Screening crystals that contain iridium by mean nearest-neighbour distance

Out of 12 crystals that contain iridium, we want one whose mean nearest-neighbour distance comes to 2.55 Å, with a tolerance of 0.01 Å. The mean nearest-neighbour distance is computed with PET-OMat-S in UPET 0.3.1, one candidate after another.

We already know the mean atomic mass of all candidates. Here it is:

```
candidate       structure  mean atomic mass (u)
Co7Ir3               P3m1                 98.92
GaIr2Ge            P2_1/c                131.70
Ni3PdIr4Si5Ge3         Pm                 88.11
Mn3PtIrMo3             Pm                105.00
FeNi2Ir             P-3m1                 91.36
Al6CoPtIr4         P4/mmm                 98.73
MgIrP2                R3m                 69.62
PdIrGe                 Pm                123.76
CeIr3                R-3m                179.19
IrSbTe             Pca2_1                147.19
Mn2PdIr            P4/mmm                102.13
CoNi2Pt4IrSi8          Cm                 85.85
```

The choice is guided by what earlier results show for crystals that contain iridium: where the mean atomic mass is higher, the mean nearest-neighbour distance is mostly larger as well. The first candidate is IrSbTe, and its mean nearest-neighbour distance comes out as 2.68 Å. Since the result is too high, the next candidate should have a lower mean atomic mass. We take Mn3PtIrMo3 (105.00 u) and get 2.55 Å. This crystal meets the target of 2.55 Å within the tolerance, so we stop after two runs.